Controlling the effective electron mass of Bi4Te3S3 (R3m) with the biaxial strain in the (0001) plane

Using SIESTA 5.4.2 with LDA, we search for the biaxial strain in the (0001) plane at which the effective electron mass of Bi4Te3S3 (R3m) equals 0.32 mₑ to within 0.01 mₑ. The crystal structures were not relaxed with the same method. That step had already been done with r2SCAN+D3(BJ). Keep in mind that runs are possible at -3, -1.5, 0 and +1.5 % and at no other settings.

We begin at 0 %, which gives 0.23 mₑ.
The result falls short of the target, and we do not yet know which way to go. So we try -1.5 %, where the value is 0.20 mₑ.
That took us further from the target, so we try +1.5 % instead, on the other side, and obtain 0.32 mₑ.
Since this falls within the tolerance, the search ends after three runs.